The goal is the pressure that brings the density of GaMo3 (Pm-3n) to 10.223 g/cm³, with a tolerance of 0.010 g/cm³. The runs use PET-OMAD-S in UPET. The search is limited to the settings 0, 1.5, 3 and 4.5 GPa.

We start at 0 GPa and obtain 10.030 g/cm³. Because pressure raises the density, a result that is too low points to 1.5 GPa as the next setting. That run gives 10.095 g/cm³. From a linear estimate on the last two points, the target lies at about 4.5 GPa. The run at the nearest setting, 4.5 GPa, gives 10.220 g/cm³. This value falls within the tolerance, and the search concludes.